The question here is which of 9 crystals that contain lead has a formation energy of -0.52 eV/atom, within 0.03 eV/atom. The formation energy is calculated for one candidate at a time with PET-OMat-S in UPET.

For each candidate, the mean nearest-neighbour distance is already known from earlier calculations and is given in the following table.

```
candidate,mean nearest-neighbour distance (Å)
SiSn2Pb (Pmm2),2.74
YScPb (I4/mmm),3.14
Ge2Pb5C3 (R3m),2.49
Sn2Pb3S5 (C2/m),2.93
Si6PbC (P1),2.18
TiPbN2 (R-3m),2.27
Si2PbN4 (I-42d),1.81
CdFe4PbB4 (Cmmm),2.13
Pb3TeSe2 (P-3m1),3.15
```

Within crystals that contain lead, earlier results show that the formation energy is mostly lower where the mean nearest-neighbour distance is larger. This tendency guides the selection.

Starting with CdFe4PbB4, the calculation gives 0.01 eV/atom.

Since the value is too high, a crystal with a larger mean nearest-neighbour distance is chosen next. This is Ge2Pb5C3, with 2.49 Å, and it gives 1.05 eV/atom.

With Ge2Pb5C3, the result departs from the target rather than approaching it, so mean nearest-neighbour distance does not account for everything. The search proceeds. Next comes Pb3TeSe2, chosen for its larger mean nearest-neighbour distance of 3.15 Å because the last result was too high, and it yields -0.51 eV/atom.

The tolerance is satisfied, which identifies this crystal as the one the search was looking for.